Which of 10 crystals that contain nitrogen comes to a static permittivity of 10.3, within 0.5? Calculations with PBEsol in VASP, made one candidate at a time, answer this. The table below lists the minimum direct gap of each candidate, taken from earlier calculations.

| candidate | structure | minimum direct gap (eV) |
|---|---|---|
| YGaN2 | I-42d | 2.47 |
| TiSiN2O | Cm | 2.06 |
| BeSiN2 | Pna2_1 | 5.11 |
| Sc2AlIn3N6 | C2/m | 2.08 |
| YAl2GaN4 | P3m1 | 2.26 |
| Al2GaBN4 | Pmm2 | 2.92 |
| ScAl3N4 | P-43m | 3.62 |
| ScAl2N3 | P6_3mc | 3.16 |
| ScNO4 | I4_1/amd | 3.36 |
| CsNO3 | R3m | 3.18 |

Earlier results for crystals that contain nitrogen show that those with a larger minimum direct gap mostly have a lower static permittivity, and I used this to guide the choice.

1. A first calculation for Sc2AlIn3N6 gave 49.5.
2. To bring the value down, I chose BeSiN2, whose minimum direct gap is larger at 5.11 eV. Its result was 8.7.
3. As the result was below the target, the next candidate needed a smaller minimum direct gap. ScNO4, with 3.36 eV, gave 16.8.
4. This is too high, so I turned to a crystal with a larger minimum direct gap: ScAl3N4, whose minimum direct gap is 3.62 eV. It gave 10.0.

Its value matches the target of 10.3 within the tolerance, so this is the crystal I was looking for.